For CuI (zinc blende), the bulk modulus should come to 59.02 GPa, within 0.50 GPa, and the task is to find the pressure that does this. Calculations are made with PBEsol in VASP 6.6.1. For reference, the settings that can be run are 0, 0.5, 1 and 2 GPa. Values in between cannot be computed directly.

At 0 GPa the result is 49.88 GPa. The value from the first run, taken at an end of the range, was too low. The settings left to try all lie on the same side of it. Of these, 1 GPa is next, with a result of 54.52 GPa.

The straight line through the two latest points crosses the target at roughly 1.97 GPa. At 2 GPa, the nearest setting, the value is 59.32 GPa. The result is within the tolerance, so no further runs are needed. The search took three runs in total.